# Matching a wanted elastic constant C33 within a set of crystals of space group R3m

Among 13 crystals of space group R3m, we look for one with an elastic constant C33 of 322 GPa, to within 10 GPa. Each candidate is calculated in turn with PBEsol, using the unnamed plane-wave code.

For each candidate the volume per atom is known from earlier calculations, and the values are as follows.

```
candidate,volume per atom (Å³)
GaIn3Sb2P2,28.3
ZnS,19.2
HfVN2,12.5
TiNbN2,12.4
AlIn3Sb3P,30.6
ZnInAsTe,28.1
RbClO3,17.6
InHgPSe,26.9
AlIn4P5,24.3
HfAlCN,10.6
RbKNb2O6,13.1
Zn4CdTeSe4,24.5
GaCdSbSe,28.3
```

Earlier results for crystals of space group R3m show that those with a larger volume per atom mostly have a lower elastic constant C33, and this guides the choice.

1. The first candidate is GaCdSbSe, and its elastic constant C33 comes out as 98 GPa.
2. We are below the target, so we move to a smaller volume per atom and take RbClO3 (17.6 Å³). The result is 12 GPa.
3. With RbClO3, the value went the wrong way despite the rule of thumb. Evidently the volume per atom is not the only factor, and the search goes on. We are below the target, so we move to a smaller volume per atom and take HfAlCN (10.6 Å³). The result is 476 GPa.
4. If we draw a straight line through the last two results, the target falls at a volume per atom of roughly 12.9 Å³. The closest candidate left is RbKNb2O6, at 13.1 Å³, which yields 223 GPa.
5. A straight line through the last two results puts the target at a volume per atom of about 12.1 Å³. Of the remaining candidates, TiNbN2 comes nearest (12.4 Å³), and it gives 336 GPa.
6. We are above the target, so we move to a larger volume per atom and take HfVN2 (12.5 Å³). The result is 321 GPa.

This is the crystal we were looking for, and the search ends here.